# The share of Te replaced by S at which ScSbTeSe2 (single layer) reaches a target lattice parameter a

The lattice parameter a of ScSbTeSe2 (single layer) is calculated at several values of share of Te replaced by S with PET-MAD-S 1.6+D3(BJ) in UPET, until it reaches 3.974 Å to within 0.006 Å. Runs can be carried out at 0, 25, 50, 75 and 100 %, and nowhere in between.

The search begins at 100 %, which gives 3.887 Å. A value below the target from the first run, taken at an end of the range, leaves only one direction open. Next in that direction is 75 %, with a result of 3.917 Å.

A linear estimate from the last two runs puts the target at roughly 27 %. The closest setting available is 25 %, and it gives 3.975 Å. The result is within the tolerance, and no further runs are needed.